My target is an in-plane stress of -4.9 GPa for Si2SnC3 (Cm), with a tolerance of 0.7 GPa. I vary the biaxial strain in the (001) plane and calculate each setting with PET-OMat-S in UPET 0.3.1. I have set up calculations at -1.5, -0.75, +0.75 and +1.5 % only. Settings between these values are not possible.

At -0.75 % I get -3.3 GPa. The value so far was too high. Since more stretching needs more tensile stress, I moved to -1.5 %, on the side this points to, and obtained -6.8 GPa. I found no setting that works. The target of -4.9 GPa falls between the results for -1.5 % and -0.75 %, and there is no available setting between these two. Both results miss the tolerance. The closest is -0.75 %, at -3.3 GPa. Interpolating linearly, I estimate that the target would be reached at about -1.09 %.